### Selecting a candidate by density from crystals of space group I4/m

Using UPET with PET-OMat-S, 10 crystals of space group I4/m are screened one at a time for a density of 18.910 g/cm³, within 0.500 g/cm³. Listed below is the mean atomic mass of each candidate, known in advance.

| candidate | mean atomic mass (u) |
|---|---|
| Ba2VBiO6 | 63.1 |
| Ca2ScTaO6 | 40.2 |
| AlPt4 | 161.5 |
| PbTiO3 | 60.6 |
| VAu4 | 167.8 |
| Pt4Mo | 175.3 |
| Sr2TaGaO6 | 52.2 |
| Li4RhH4 | 15.0 |
| Ca2MgMoO6 | 29.6 |
| Ti5CN4 | 30.7 |

As earlier results for crystals of space group I4/m show, a higher mean atomic mass usually means a higher density. Candidates are chosen with this in mind. A first calculation for Sr2TaGaO6 returns 6.838 g/cm³. Next, Pt4Mo, picked for its higher mean atomic mass of 175.3 u because the last value was too low. It returns 18.826 g/cm³. This is the crystal the search was looking for, so it ends here.